**Crystals that contain tellurium: a search on maximum zone-centre phonon frequency without LO shift**

There are 13 crystals that contain tellurium to choose from. We want one whose maximum zone-centre phonon frequency without LO shift is 162.9 cm⁻¹, to within 20.0 cm⁻¹. The maximum zone-centre phonon frequency without LO shift is calculated for each candidate in turn, with SevenNet 0.13.0 at the SevenNet-l3i5 level. Earlier calculations give the volume per atom of each candidate. The table below lists them.

```json
[
  {"candidate": "Sn8Te3Se3S2", "structure": "Pmm2", "volume per atom (Å³)": 29.4},
  {"candidate": "Zn5CdTe5O", "structure": "P3m1", "volume per atom (Å³)": 27.8},
  {"candidate": "SnTeO4", "structure": "Cmmm", "volume per atom (Å³)": 13.7},
  {"candidate": "SrMgTeO", "structure": "Cmcm", "volume per atom (Å³)": 23.6},
  {"candidate": "Mg2Cd3Te4Se", "structure": "Cm", "volume per atom (Å³)": 34.1},
  {"candidate": "Be4HgTe5", "structure": "I-4m2", "volume per atom (Å³)": 25.3},
  {"candidate": "ZrTeO4", "structure": "Cmmm", "volume per atom (Å³)": 14.0},
  {"candidate": "LuTeF", "structure": "R-3m", "volume per atom (Å³)": 23.5},
  {"candidate": "Zn3Te2Se", "structure": "Cmc2_1", "volume per atom (Å³)": 27.6},
  {"candidate": "Hg2TeSe", "structure": "R3m", "volume per atom (Å³)": 34.0},
  {"candidate": "Sc2TeO2", "structure": "I4/mmm", "volume per atom (Å³)": 17.2},
  {"candidate": "MoTeBr", "structure": "F-43m", "volume per atom (Å³)": 26.1},
  {"candidate": "Ge8Te3Se2S3", "structure": "C2/m", "volume per atom (Å³)": 23.6}
]
```

We pick candidates using earlier results for crystals that contain tellurium. In that group, a larger volume per atom mostly means a lower maximum zone-centre phonon frequency without LO shift.

1. The first candidate is MoTeBr. Its maximum zone-centre phonon frequency without LO shift comes out as 302.9 cm⁻¹.
2. Since the value is too high, we look for a larger volume per atom. Sn8Te3Se3S2 has 29.4 Å³. It gives 215.7 cm⁻¹.
3. Too high. We move to a larger volume per atom and try Hg2TeSe (34.0 Å³). The result is 149.9 cm⁻¹.

This crystal matches the target within the tolerance. The search is done.